Which of the crystals of three elements has the wanted mean nearest-neighbour distance

The task is to find, among 12 crystals of three elements, one whose mean nearest-neighbour distance is 2.557 Å within 0.040 Å. The mean nearest-neighbour distance comes from vdW-DF calculations in SIESTA, run for one candidate at a time. The mean atomic mass is already known for every candidate and is listed below.

| candidate | structure | mean atomic mass (u) |
|---|---|---|
| AlInO3 | Imma | 38.0 |
| HfSiO4 | Cmmm | 45.1 |
| MgV2O6 | C2/m | 24.7 |
| TiNbO4 | Pmn2_1 | 34.1 |
| Nb3W4Mo | Cmm2 | 138.8 |
| SrHfO3 | I4/mcm | 62.8 |
| NaAuTe | P6_3/mmc | 115.9 |
| Li4GeS4 | Cmcm | 25.4 |
| LaAuS2 | Pnnm | 100.0 |
| SrTiO3 | I4/mcm | 36.7 |
| RuWO5 | Amm2 | 52.1 |
| HfSnO4 | Cmmm | 60.2 |

Earlier results for crystals of three elements show that those with a higher mean atomic mass mostly have a larger mean nearest-neighbour distance. That guides the choice of the next candidate.

The search begins with TiNbO4, which gives 2.004 Å. The last result lies below the target. Going to a higher mean atomic mass, the choice is LaAuS2 with 100.0 u, giving 2.543 Å. That is within the tolerance, so this crystal is the one being looked for.